### Matching a set mean nearest-neighbour distance across crystals that contain zirconium

The search covers 14 crystals that contain zirconium. Its aim is a mean nearest-neighbour distance of 1.86 Å, within 0.03 Å. Each step is one calculation with LDA in Quantum ESPRESSO. For each candidate, the mean atomic mass is known in advance:

```
candidate          structure  mean atomic mass (u)
BaZr2PbO6                 Cm                 62.30
ZrHfAl4                F-43m                 62.94
ZrHfSi2                 Pmmm                 81.47
ScZrNi4Si4              Cmmm                 48.33
ZrInNi2              Heusler                 80.86
ZrPb3O5               I4/mcm                 88.09
Sr2ZrHfS6               I4/m                 63.73
ZrHfTiO6                P3m1                 45.95
ZrHfSi2O8              I-4m2                 37.82
Zr2Ti3N5                R-3m                 39.61
ZrHfNi2Sn2             P-4m2                104.09
BaZrS3      cubic perovskite                 64.95
ZrHfTi2O8                 Pm                 41.12
ZrSO                   P2_13                 46.43
```

This search draws on earlier results for crystals that contain zirconium. In those, the mean nearest-neighbour distance was mostly larger when the mean atomic mass was higher. The next candidate is chosen accordingly. First, ZrHfTiO6 is calculated. It gives 2.09 Å. The value is too high. The search moves to a lower mean atomic mass. For ZrHfSi2O8, with 37.82 u, the result is 1.70 Å. If the last two results are joined by a straight line, the target corresponds to a mean atomic mass of roughly 41.16 u. Among those not yet calculated, ZrHfTi2O8 (41.12 u) is nearest, and the result is 1.87 Å. This crystal meets the target of 1.86 Å. The search ends here.